**Required biaxial strain in the (0001) plane for a given electron mean free path at 300 K of Os (hcp)**

I want to know at what biaxial strain in the (0001) plane the electron mean free path at 300 K of Os (hcp) comes to 8.14 nm, within 0.08 nm, and I determine this from r2SCAN calculations run in the unnamed plane-wave code. The settings open to me are -1.6, -0.8, 0, +0.8 and +1.6 %. Nothing in between can be run.

A first calculation at 0 % yields 8.29 nm. Too high. A single run gives no direction, so I added a run at −0.8 % and got 8.71 nm. Wrong direction. The next run is at +0.8 %, on the other side, with 7.89 nm. The search ends without a match. Between the neighbouring settings 0 % and +0.8 % the result crosses 8.14 nm, but neither run is within tolerance. I record 0 % as the closest, with 8.29 nm, and estimate by straight-line interpolation that 8.14 nm would be reached at about +0.30 %.